The maximum zone-centre phonon frequency without LO shift of crystals of space group R-3m and a search for a target value

We have 10 crystals of space group R-3m to choose from. We want one with a maximum zone-centre phonon frequency without LO shift of 445 cm⁻¹, give or take 20 cm⁻¹. Each candidate is calculated in turn with PET-MAD-S 1.6 in UPET.

First, the mean nearest-neighbour distance of every candidate. Earlier calculations give these values:

```
candidate	mean nearest-neighbour distance (Å)
Hf2Ta3C5	2.2540
K4TaGaCl12	2.5419
ScTiN2	2.1598
CaCN2	1.5388
Sc3In2N5	2.2599
ScHfN2	2.2495
CuBiBr4	2.5568
Zr7C3N4	2.2973
KSn2As2	2.8253
ScZrN2	2.2707
```

Earlier results for crystals of space group R-3m show that those with a larger mean nearest-neighbour distance mostly have a lower maximum zone-centre phonon frequency without LO shift. We use this to guide the choice.

The first candidate is CaCN2. Its maximum zone-centre phonon frequency without LO shift comes out as 1994 cm⁻¹. We are above the target. So we look for a larger mean nearest-neighbour distance. CuBiBr4, at 2.5568 Å, gives 214 cm⁻¹. From the last two results, a straight line points to a mean nearest-neighbour distance of roughly 2.4247 Å. We take K4TaGaCl12, with 2.5419 Å, as the closest. It gives 373 cm⁻¹. The result is too low. We move to a smaller mean nearest-neighbour distance and take Zr7C3N4 (2.2973 Å). It gives 590 cm⁻¹. After four runs, the search stops here without a match. The results so far, read together with the rule that guided the search, put the wanted mean nearest-neighbour distance between 2.2973 Å and 2.5419 Å. None of the untried candidates falls in that range. The closest result was for K4TaGaCl12, at 373 cm⁻¹.